**Looking through crystals of three elements for the right effective hole mass**

We had 15 crystals of three elements and wanted one with an effective hole mass of 0.963 mₑ, give or take 0.100 mₑ. Each candidate took its own PBEsol+D3(BJ) calculation in GPAW, one after the other. The structures we used had already been relaxed with PBEsol, a different method from the one used here.

Earlier calculations had already given us the band gap of all the candidates. They are listed here.

| candidate | band gap (eV) |
|---|---|
| Cd3SeS2 (I-4m2) | 0.76 |
| Na4HgP2 (R-3m) | 0.93 |
| Zn4CdSe5 (R3m) | 0.82 |
| NaLiSe2 (P6_3/mmc) | 0.31 |
| KClO3 (P2_1/m) | 5.40 |
| Si2CO6 (C2) | 6.19 |
| LiMgF3 (Cmcm) | 7.21 |
| Cd4SeS3 (P-43m) | 0.86 |
| Al3SbAs2 (P3m1) | 0.66 |
| B4Sb3P (P-43m) | 0.77 |
| AlBN2 (P3m1) | 3.98 |
| AgHS (Pmc2_1) | 1.01 |
| Zn3SeS2 (I-4m2) | 1.70 |
| CsCu2I3 (Cmcm) | 1.85 |
| ZnSiN2 (P3m1) | 0.68 |

For crystals of three elements, earlier results suggested that when the band gap was larger, the effective hole mass was mostly larger too. That steered the choice.

We picked Si2CO6 to start with, and it came out at 2.690 mₑ. The value was too high. Next came CsCu2I3, a crystal with a smaller band gap (1.85 eV), and it gave 0.896 mₑ. That matched the target of 0.963 mₑ, and the search ended after two runs.